Biaxial strain in the (001) plane needed for the target Fermi velocity of TaC (rock salt)

The task is to find the biaxial strain in the (001) plane giving TaC (rock salt) a Fermi velocity of 9.56 ×10⁵ m/s, to within 0.01 ×10⁵ m/s. Runs are done with revPBE in SIESTA 5.4.2. Only the settings -0.5, 0, +0.5 and +1 % are available for runs.

Starting at 0 % gives 9.51 ×10⁵ m/s.

The value is too low, but a single run cannot tell which way to move. At +1 % we get 9.36 ×10⁵ m/s.

By a straight line through the last two points, the target lies near -0.33 %. At -0.5 %, the closest available, the result is 9.56 ×10⁵ m/s.

This is close enough to the target, and the search ends after three runs.